# Determination of the biaxial strain in the (0001) plane required for a target band gap in LaAlO3 (R-3c)

The band gap of LaAlO3 (R-3c) was calculated with the unnamed code at the r2SCAN level for several values of the biaxial strain in the (0001) plane, until a value of 4.26 eV was reached within 0.02 eV. The search is limited to the values -4.5, -3, -1.5 and 0 %, at which calculations can be performed.

A value of 4.38 eV resulted from the initial run at 0 %. The first run sat at the edge of the available settings and exceeded the target. The search therefore moved inward to -1.5 %, where the result was 4.26 eV. The deviation from the target of 4.26 eV is smaller than the tolerance, and the search was stopped at this point.